# Controlling the mean nearest-neighbour distance of Si3GeC2 (Imm2) by biaxial strain in the (001) plane

The question is at which biaxial strain in the (001) plane the mean nearest-neighbour distance of Si3GeC2 (Imm2) reaches 1.990 Å, within 0.001 Å. Calculations with PET-OMat-S in UPET answer it. Calculations are available only at -3, -2, -1 and 0 %, so the answer must be chosen from these settings.

A first calculation at 0 % yields 1.998 Å.
Because stretching a crystal usually moves its atoms apart, a value that is too high calls for a move to -2 %. That setting gives 1.982 Å.
From a linear estimate based on the last two runs, the target should lie near -1.0 %. The run at -1 %, the nearest available setting, gives 1.990 Å.
This meets the target of 1.990 Å within the tolerance, and no further runs are needed.